At which thickness of a film with (11-20) faces does the surface energy of Li2Zn (R3m) come to 0.592 J/m², within 0.004 J/m²? This question is addressed by PBE+D4 calculations performed with CP2K. The search is restricted to the discrete settings 5.7, 7.1, 8.5 and 10 Å.

A first run is performed at 8.5 Å and gives 0.562 J/m². The value is too low. Since one run alone does not show which way to proceed, a further run is made at 5.7 Å, which yields 0.592 J/m². This value meets the target within the tolerance, and no further calculations are required.